**Determination of the pressure that yields a target lattice parameter a in CuBiSeO (P4/nmm)**

The question addressed here is at which pressure the lattice parameter a of CuBiSeO (P4/nmm) reaches 3.8274 Å, within 0.0040 Å. It is answered by PBEsol calculations in VASP. Calculations can be carried out only at 0, 2.5, 5, 7.5 and 10 GPa.

The first run, at 0 GPa, gives 3.8987 Å. The current value is too high. It is known that pressure usually shortens the lattice parameters. The search therefore moves to 5 GPa, which yields 3.8576 Å. Linear estimation from the last two results places the target near 8.7 GPa. The closest setting available is 7.5 GPa, where the value is 3.8412 Å. From a linear estimate based on the last two runs, the target lies at about 9.6 GPa. The next run is therefore made at 10 GPa, the nearest available setting, and gives 3.8267 Å. The target, 3.8274 Å, is thus reached within the tolerance after four runs.